# The minimum direct gap of GaAs (zinc blende) as a function of thickness of a film with (110) faces: locating a target value

The aim here is to find the thickness of a film with (110) faces at which the minimum direct gap of GaAs (zinc blende) comes to 1.008 eV, within 0.050 eV. Each step is a PBEsol calculation run in VASP 6.6.1. Calculations are available only at 4, 10, 16 and 22 Å, so the answer has to be one of these settings.

The search opens with a run at 16 Å, which gives 0.816 eV. Too low so far. Since one run alone does not show which way to go, a second one follows at 22 Å, yielding 0.693 eV.

Since the result moved away from the target, we switch to 4 Å on the other side and find 1.684 eV. The results at 4 Å and 16 Å bracket the target. A run at 10 Å, between them, yields 1.004 eV. We have thus reached 1.008 eV within the tolerance, and the search finishes here.